This part concerns LuTiClO3 (C2/m). Using PBE calculations in VASP 6.6.1, I search for the biaxial strain in the (010) plane at which its in-plane stress is −1.3 GPa, give or take 0.2 GPa. I have set up calculations at -1.6, -0.8, +0.8 and +1.6 % only. Settings between these values are not possible.

My first calculation was at +0.8 %. The result is 1.2 GPa. The value so far was too high. Since more stretching needs more tensile stress, I moved to −1.6 %, on the side this points to, and obtained −2.6 GPa.

A straight line through the last two runs reaches the target at about −0.78 %. The nearest available setting is −0.8 %, which gives −1.3 GPa. This meets the target within the tolerance, so I concluded the search after three runs.